Candidates: 14 crystals that contain tellurium. Wanted: an effective hole mass of 0.287 mₑ, allowing 0.010 mₑ. Each is calculated in turn with PBEsol in VASP. Previously calculated band gap per candidate:

| candidate | structure | band gap (eV) |
|---|---|---|
| Zn3BeTe4 | R3m | 1.6 |
| Li2Te | antifluorite | 2.3 |
| Sc4Te3Se3 | C2 | 0.7 |
| Li2GaInTe4 | I-4 | 1.6 |
| Mg8Te7Se | Pmm2 | 2.1 |
| Pb3TeSe2 | P-6m2 | 0.7 |
| GaInTe5 | I-4 | 0.8 |
| Sr3TeO6 | R-3 | 3.3 |
| MgCd2Te2Se | Cm | 1.0 |
| AlGa3Te2Se2S2 | P1 | 1.7 |
| Al3InCu2Au2Te8 | C2 | 0.4 |
| Zn3CdTe4 | Amm2 | 0.9 |
| Zn5TeSe3S | Imm2 | 1.0 |
| MgZn2Te3 | P-4m2 | 1.5 |

In earlier results for crystals that contain tellurium, a larger effective hole mass was mostly found together with a larger band gap. This steers the choice.

1. Started with Zn3CdTe4. Its effective hole mass comes out at 0.174 mₑ.
2. Result below target. Next candidate MgCd2Te2Se, whose band gap of 1.0 eV is larger. It gives 0.237 mₑ.
3. Too low, so next a crystal with a larger band gap: MgZn2Te3 (band gap 1.5 eV), which gives 0.281 mₑ.

This is the crystal sought (target 0.287 mₑ). Search stopped after three runs.